This section identifies which of 12 crystals that contain caesium has a Debye temperature of 179.1 K, within 5.0 K. The Debye temperature is calculated for one candidate at a time with PBEsol in the unnamed code.

The following table gives the known mean atomic mass of every candidate.

| candidate | mean atomic mass (u) |
|---|---|
| CsSnF3 (cubic perovskite) | 61.7 |
| Cs2SeBr6 (Fm-3m) | 91.6 |
| Cs2PtI2Cl2 (Cmmm) | 112.2 |
| Cs2Ge2O3 (R-3m) | 65.6 |
| CsSnCl3 (cubic perovskite) | 71.6 |
| Cs4AgAu3O4 (Fmm2) | 107.9 |
| CsK3Tl4O4 (P1) | 94.3 |
| CsSnBr3 (cubic perovskite) | 98.3 |
| CsSnI3 (cubic perovskite) | 126.5 |
| CsK3F4 (Pm-3m) | 40.8 |
| CsRb5O6 (Imm2) | 54.7 |
| Cs12Br5Cl3O2 (R32) | 96.9 |

For crystals that contain caesium, previous results show a lower Debye temperature in most cases where the mean atomic mass is higher. This relation directs the search.

Calculated first, CsSnF3 has a Debye temperature of 229.1 K. This is too high, so a crystal with a higher mean atomic mass is taken next: CsK3Tl4O4, whose mean atomic mass is 94.3 u. It gives 154.2 K. Following a straight line through the two most recent results leads to a mean atomic mass near 83.5 u. The next candidate is therefore Cs2SeBr6, at 91.6 u, giving 124.5 K. With Cs2SeBr6, the result moves away from the target, which shows that the mean atomic mass is not all that counts. The search is continued. A result below the target calls for a crystal with a lower mean atomic mass. The next candidate, Cs2Ge2O3 (65.6 u), gives 242.3 K. By a linear estimate, the target corresponds to a mean atomic mass of about 79.5 u. CsSnCl3, whose mean atomic mass of 71.6 u is nearest among the remaining candidates, yields 177.8 K. This crystal is therefore the one sought, and the search ends.